We now ask which of 12 crystals that contain silicon has a minimum direct gap of 0.6 eV, within 0.1 eV. The minimum direct gap is calculated with SCAN in VASP, one candidate at a time. Earlier calculations provide the mean nearest-neighbour distance of every candidate, which we collect here.

```json
[
  {"candidate": "SiGe7", "structure": "P3m1", "mean nearest-neighbour distance (Å)": 2.4385},
  {"candidate": "Si5GeSn2", "structure": "Cmm2", "mean nearest-neighbour distance (Å)": 2.4380},
  {"candidate": "Si3Ge", "structure": "P-3m1", "mean nearest-neighbour distance (Å)": 2.3650},
  {"candidate": "Si3Ge5", "structure": "P-43m", "mean nearest-neighbour distance (Å)": 2.4108},
  {"candidate": "SiGe", "structure": "Cm", "mean nearest-neighbour distance (Å)": 2.3767},
  {"candidate": "Si6GeSn5", "structure": "Cm", "mean nearest-neighbour distance (Å)": 2.4630},
  {"candidate": "SnSiO4", "structure": "Cc", "mean nearest-neighbour distance (Å)": 1.6663},
  {"candidate": "SiGe9", "structure": "Imm2", "mean nearest-neighbour distance (Å)": 2.4367},
  {"candidate": "Si9Ge", "structure": "Cm", "mean nearest-neighbour distance (Å)": 2.3524},
  {"candidate": "TiSiO4", "structure": "Cmmm", "mean nearest-neighbour distance (Å)": 1.8190},
  {"candidate": "Si5Sn2Pb", "structure": "P-42m", "mean nearest-neighbour distance (Å)": 2.4770},
  {"candidate": "Si3GeO8", "structure": "C2", "mean nearest-neighbour distance (Å)": 1.6243}
]
```

In earlier results for crystals that contain silicon, crystals whose mean nearest-neighbour distance is larger mostly have a minimum direct gap that is smaller. This gives us a reasonable order in which to try the candidates. Our starting candidate is SiGe7. Its minimum direct gap turns out to be 0.2 eV. The result is below the target. We therefore choose a candidate with a smaller mean nearest-neighbour distance, namely Si9Ge at 2.3524 Å, and obtain 1.2 eV. A linear estimate gives a mean nearest-neighbour distance of about 2.4041 Å. Among the remaining candidates, Si3Ge5 comes closest at 2.4108 Å. It gives 0.7 eV. This crystal is the one we were looking for, so the search ends here.